We run MACE with MACE-MPA-0 at several values of the strain along [0001] under uniaxial stress until the volume per atom of MgZnO2 (R-3m) lies within 0.010 Å³ of 9.988 Å³. The setup permits runs at -2, -1, 0, +1 and +2 %. No intermediate or further settings enter the calculation.

At 0 %, the first calculation yields 9.934 Å³. So far the value is too low. We know that stretching a crystal usually gives it more volume. The next run therefore uses +2 % and returns 10.044 Å³.

The last two runs define a line that meets the target at roughly +1.0 %. We take the nearest setting, +1 %, and get 9.988 Å³. The target is met at +1 %, with 9.988 Å³. In total we use three runs.